**Crystals that contain tin screened for a given density of states near the Fermi level**

The task was to find which of 10 crystals that contain tin had a density of states near the Fermi level of 0.588 states/eV per atom, within 0.010 states/eV per atom. The density of states near the Fermi level was calculated with LDA in GPAW for one candidate at a time.

We started from the volume per atom of the candidates, which earlier calculations had already provided, as given below.

```
candidate,volume per atom (Å³)
GeSn (P-6m2),27.617
SnGeSiC (P3m1),16.589
Sn5C (P3m1),27.142
AuSn4 (Ccce),24.084
HgSnS2 (P4/mmm),21.141
CoCuSnBi (P3m1),17.668
NiCu2Sn (Pm),12.809
Mo3Ge2Sn2C3 (P3m1),16.627
InAuSn (Cm),23.231
Zn3Sn (Cu3Au type),16.637
```

Previous results for crystals that contain tin pointed to a lower density of states near the Fermi level in those with a larger volume per atom, and this served as the guide for the search. The first candidate was Sn5C, whose density of states near the Fermi level came out at 0.300 states/eV per atom. The result was below the target, and we moved to a smaller volume per atom with CoCuSnBi (17.668 Å³), which gave 0.582 states/eV per atom. This was the crystal we had been looking for, and the search ended there.